**Finding the biaxial strain in the (0001) plane for a target band gap in GaIn3Se2S2 (P3m1)**

At which biaxial strain in the (0001) plane does the band gap of GaIn3Se2S2 (P3m1) come to 0.68 eV, within 0.03 eV? This is answered with calculations in GPAW, using PBEsol+D3(BJ). Before these calculations, the structures were relaxed with another method. That method was PBE+D3(BJ). Runs can be carried out at -3, -2, -1 and 0 % and at no other settings.

The first run is at −2 %. It gives 0.85 eV. This value is too high. One run does not show which way to go. A second run is therefore made at 0 %. It gives 0.48 eV. Drawing a straight line through the last two results gives about −1.1 % for the target. The nearest setting available is −1 %. It yields 0.66 eV. The result lies within the tolerance. The search took three runs in total.